Finding the strain along [1-100] under uniaxial stress that gives AuPd3Sn2 (P-3m1) a chosen transverse strain

Runs in UPET with PET-OMat-S are used to find the strain along [1-100] under uniaxial stress at which the transverse strain of AuPd3Sn2 (P-3m1) comes to -0.865 %, to within 0.080 %. Runs are possible only at -2, -1, +1 and +2 %.

A first run is made at +1 %. It gives -0.411 %.

So far the result is too high. It is known that a crystal that is stretched in one direction usually shrinks across it. The search therefore moves to +2 %, which gives -0.817 %. This is close enough, and the search ends.